Which of 14 crystals of space group P6_3/mmc has an elastic constant C33 of 542 GPa, within 20 GPa? To find out, we calculate the elastic constant C33 of one candidate after another with PBEsol in the unnamed code.

The following table lists the volume per atom of each candidate, taken from earlier calculations.

| candidate | volume per atom (Å³) |
|---|---|
| Hf2GaC | 15.9 |
| Ag | 16.7 |
| LiNbCl3 | 27.4 |
| AlCuO2 | 9.9 |
| Ti3GaN2 | 11.5 |
| LiTi2 | 15.8 |
| La | 33.9 |
| LiNbBr3 | 32.0 |
| TaMoN2 | 10.2 |
| ThAl3 | 20.8 |
| Al2Re | 16.1 |
| MgWN2 | 9.6 |
| Zr2AlN | 16.1 |
| LiNbF3 | 17.4 |

In earlier results for crystals of space group P6_3/mmc, crystals with a larger volume per atom were mostly found to have a lower elastic constant C33. This is taken into account when selecting the next candidate. We start with LiNbF3, which gives 138 GPa. This is too low, so a crystal with a smaller volume per atom is next: MgWN2, whose volume per atom is 9.6 Å³. It gives 540 GPa. Since this is within the tolerance of the target, no further crystals need to be examined.